For ScHf2TaO8 (I-4), the aim is a band gap of 5.18 eV, within 0.01 eV. The biaxial strain in the (001) plane is varied, and each setting is calculated with HSE06 in VASP. The crystal structures were relaxed beforehand with PBEsol. Calculations are available only at 0, +1, +2 and +3 %.

A first run at 0 % gives 5.29 eV. The first run used an extreme setting, and its value was too high. Only settings on one side therefore remain. The next run uses +1 %. It gives 5.25 eV. A linear estimate from the last two results points to about +2.8 %. The closest setting that can be used is +3 %. It yields 5.11 eV. A straight line through the last two runs reaches the target at about +2.0 %. The nearest available setting is +2 %, which gives 5.18 eV. This result is within the tolerance. No further run is needed.